### Identification of a crystal with a given volume per atom among crystals of space group P4/nmm

The question considered here is which of 11 crystals of space group P4/nmm has a volume per atom of 27.36 Å³, within 0.60 Å³. The volume per atom is calculated for one candidate at a time with PBEsol in VASP 6.6.1.

As a guide, the table below gives the mean atomic mass, which is known for every candidate:

| candidate | mean atomic mass (u) |
|---|---|
| PrSbTe | 130.09 |
| ReMoO6 | 47.27 |
| LaPdSb2 | 122.21 |
| HfGeS | 94.39 |
| CaScSi | 37.71 |
| MnInNiAu | 106.36 |
| SrBiSb | 139.45 |
| ErS2 | 77.13 |
| HfPbN2 | 103.43 |
| HfPdSiP | 85.99 |
| MgGaN | 36.01 |

Within crystals of space group P4/nmm, earlier calculations show that a larger volume per atom mostly accompanies a higher mean atomic mass. Candidates are chosen with this in mind.

The first candidate is ErS2, for which the volume per atom comes out as 18.57 Å³. This is too low, so a crystal with a higher mean atomic mass is taken next: LaPdSb2, whose mean atomic mass is 122.21 u. It gives 24.84 Å³. The value lies below the target. The search therefore turns to SrBiSb, whose mean atomic mass of 139.45 u is higher, and obtains 34.71 Å³. The last two results, joined by a straight line, suggest a mean atomic mass of about 126.61 u. Among the candidates not yet calculated, PrSbTe (130.09 u) is closest. It gives 28.30 Å³. The search is concluded with a negative result. According to the results so far and the rule applied, the mean atomic mass of the sought crystal ought to lie in the interval from 122.21 u to 130.09 u. Every untried candidate lies outside it. The closest value recorded is 28.30 Å³, for PrSbTe.